The task is to find which of 8 crystals of space group P4mm that contain germanium reaches a density of 13.3 g/cm³ ±0.3 g/cm³. Candidates are run one by one with r2SCAN in the unnamed code. Known mean atomic mass of each candidate:

| candidate | mean atomic mass (u) |
|---|---|
| TiWGe2 | 94 |
| Pt2SiGe | 123 |
| Ni2Ir2SiGe | 100 |
| HfTaV2Ge2 | 101 |
| ZrTaV2Ge2 | 87 |
| Ti2V2SiGe | 50 |
| TiTaV2Ge2 | 79 |
| Ti2Mo2SiGe | 65 |

Earlier results for crystals of space group P4mm that contain germanium show that a higher mean atomic mass mostly goes with a higher density, which guides the choice here.

First up: TiTaV2Ge2, giving 8.8 g/cm³.

As the value fell short of the target, Pt2SiGe, whose mean atomic mass is higher at 123 u, was calculated next and gave 13.3 g/cm³.

It matches 13.3 g/cm³, which ends the search after two runs.